For Ge3Sn3N8 (P-6), which share of Sn replaced by Si brings the volume per atom to 14.55 Å³, give or take 0.20 Å³? We find out by running PET-OMat-S in UPET 0.3.1. Keep in mind that the runs are limited to 0, 33.3, 66.7 and 100 %.

Our first calculation is at 33.3 %, and it gives 13.61 Å³. Too low so far. A second run at 66.7 %, to learn the direction, gives 12.67 Å³. That step went the wrong way, so we try 0 %, on the other side. It gives 14.66 Å³. So 0 % does it, with 14.66 Å³. That took three runs.